Screening crystals that contain nickel for a given formation energy

This section looks for a formation energy of −0.1234 eV/atom, within 0.0100 eV/atom, among 8 crystals that contain nickel. We compute the formation energy of each candidate separately, with LDA in CP2K. The table below gives the mean nearest-neighbour distance of every candidate. These values come from earlier calculations.

| candidate | structure | mean nearest-neighbour distance (Å) |
|---|---|---|
| NiAs | NiAs type | 2.399 |
| MgNiAs | half-Heusler | 2.457 |
| MgNiP | half-Heusler | 2.388 |
| Y4Mg2Ni2CuAg | Amm2 | 2.712 |
| NiCu2Ag | P2 | 2.556 |
| Ni2SbTe2 | P6_3/mmc | 2.555 |
| Ni3Si5P | P3m1 | 2.307 |
| Ni6Si2B | P-62m | 2.189 |

In earlier results for crystals that contain nickel, the mean nearest-neighbour distance and the formation energy mostly rise together. A larger mean nearest-neighbour distance thus points to a higher formation energy. This guides the choice.

We start with NiCu2Ag. The calculated formation energy is 0.1376 eV/atom. This is too high. So a crystal with a smaller mean nearest-neighbour distance is next: Ni3Si5P, with a mean nearest-neighbour distance of 2.307 Å. It gives −0.3310 eV/atom. From the last two results, a linear estimate gives a mean nearest-neighbour distance of about 2.417 Å. Among the remaining crystals, NiAs is nearest, at 2.399 Å. The calculation gives −0.2992 eV/atom. The result is too low. We turn to a larger mean nearest-neighbour distance and choose Ni2SbTe2 (2.555 Å). It yields −0.2092 eV/atom. The target was −0.1234 eV/atom. By the data and the search rule, the wanted mean nearest-neighbour distance lies between 2.555 Å and 2.556 Å. None of the remaining candidates lies in this range. The closest was Ni2SbTe2, at −0.2092 eV/atom. So the search found no crystal.